## Screening crystals of space group P31m that contain phosphorus for a target lattice parameter c

Among 9 crystals of space group P31m that contain phosphorus, the search looks for a lattice parameter c of 7.111 Å, within 0.030 Å. Each candidate is calculated in turn with SevenNet-l3i5 in SevenNet 0.13.0. The mean atomic mass of each candidate is already known:

```
candidate   mean atomic mass (u)
In6Sb3As2P                 102.9
Mg3Si2GeP6                  32.3
Al6As5P                     47.3
Al6AsP5                     32.6
B6Sb3As2P                   50.9
Al5GaP6                     32.5
In6SbAs3P2                  91.4
Ga6Sb3As2P                  80.4
Al6Sb3As2P                  59.0
```

Guide for crystals of space group P31m that contain phosphorus, from earlier results: a higher mean atomic mass mostly comes with a larger lattice parameter c.

For Al6Sb3As2P, the first candidate, the result is 6.938 Å. Below the target. A higher mean atomic mass is tried with Ga6Sb3As2P (80.4 u), which gives 6.876 Å. Against the rule of thumb, Ga6Sb3As2P moved the result away from the target, so mean atomic mass alone does not decide. The search continues. To bring the value up, In6SbAs3P2 follows, whose mean atomic mass of 91.4 u is higher. Result: 7.129 Å. That matches the target of 7.111 Å, so this is the crystal sought. The search ends after three runs.